Calculations with TASK in VASP, done one candidate at a time, were used to find which of 10 crystals of two elements has a minimum direct gap of 3.1 eV, within 0.3 eV. All calculations use structures relaxed previously with HSE06+D3. Known beforehand for each candidate is its mean atomic mass:

| candidate | structure | mean atomic mass (u) |
|---|---|---|
| Al2Se5 | C2/m | 64 |
| SiSe2 | CdI2 type | 62 |
| CF4 | C2/c | 18 |
| CO2 | P4_2/mnm | 15 |
| Te2C | P4_2/mnm | 89 |
| SbSe2 | C2/m | 93 |
| CO2 | rutile | 15 |
| SnS2 | R-3m | 61 |
| Te2C | rutile | 89 |
| MoSe2 | R3m | 85 |

In crystals of two elements, the mean atomic mass and minimum direct gap have mostly moved in opposite directions in earlier results: a higher mean atomic mass, a smaller minimum direct gap. That is used to pick the next candidate.

I started with MoSe2. Result: 1.8 eV.

That is below target. Next is SiSe2, with a lower mean atomic mass of 62 u. Result: 2.2 eV.

Too low, so next a crystal with a lower mean atomic mass: SnS2 (61 u), which gives 2.6 eV.

The result is too low. CF4, whose mean atomic mass is 18 u and so lower, gives 13.4 eV.

Nothing found. Going by the data collected and the rule the search follows, the window for mean atomic mass is 18 u to 61 u, and no remaining candidate sits inside it. The nearest value came from SnS2: 2.6 eV.